## Locating the biaxial strain in the (010) plane at which BN (Fmm2) attains a target band gap

For BN (Fmm2), the biaxial strain in the (010) plane required for a band gap of 5.035 eV within 0.010 eV is located by successive G0W0@PBE runs in VASP. The calculations used structures relaxed at the rev-vdW-DF2 level. Calculations are available only at the following settings: -1.5, -0.75, 0, +0.75 and +1.5 %.

Starting at 0 %, the calculation returns 4.921 eV. Since the value is too low and its dependence on the setting is unknown, a second point at +0.75 % is calculated: 4.862 eV. A linear fit to the two most recent results places the target near -1.45 %. At -1.5 %, the nearest setting available, the result is 5.039 eV. As this is within tolerance of the target value, no further runs are needed.